## Determination of the number of layers at which MoSeS (R3m) attains a specified energy above the bulk

The energy above the bulk of MoSeS (R3m) is to be brought to 0.64 J/m², within 0.01 J/m², by adjusting the number of layers. Each run is a PBE+D3(BJ) calculation in VASP. Runs can be performed only at 1, 2, 3 and 5 layers.

Starting at 5 layers, one obtains 0.67 J/m².

At the extreme setting used first, the value was too high. This leaves only the settings on one side to be tried. The run at 3 layers gives 0.64 J/m². That result lies within the tolerance, and the search is complete.